We want the biaxial strain in the (001) plane at which BaSn2PbO6 (I-42m) has a strain normal to the plane of 2.8 %. A deviation of up to 0.2 % is acceptable. The calculations use SevenNet-0 in SevenNet. Runs are available only at -3, -1.5, +1.5 and +3 %.

The first run, at +3 %, gives -2.1 %. So far the value is too low. We know that a crystal that is stretched in a plane usually gets thinner across it. The search therefore moves to -1.5 %. The result is 1.3 %. The last two runs define a straight line. That line hits the target at roughly -3.5 %. The run at -3 %, the nearest setting, gives 2.8 %. The target was 2.8 %. This result lies within the tolerance, so we stop after three runs.